**Biaxial strain in the (001) plane needed for a chosen minimum direct gap in GeSiC2 (P-4m2)**

We look for the biaxial strain in the (001) plane at which GeSiC2 (P-4m2) has a minimum direct gap of 1.84 eV. A deviation of up to 0.01 eV is accepted. Each run is an LDA calculation with Quantum ESPRESSO 7.5. Runs can be done at -2.25, -1.5, -0.75 and 0 % and nowhere else. Any answer has to come from one of these settings.

Starting point: 0 %. This gives 1.81 eV.
The opening run used one end of the settings. Its value is below what we want. Only the settings on one side can help now. With -0.75 %, the result is 1.84 eV.
This matches 1.84 eV within the tolerance. No further runs are needed.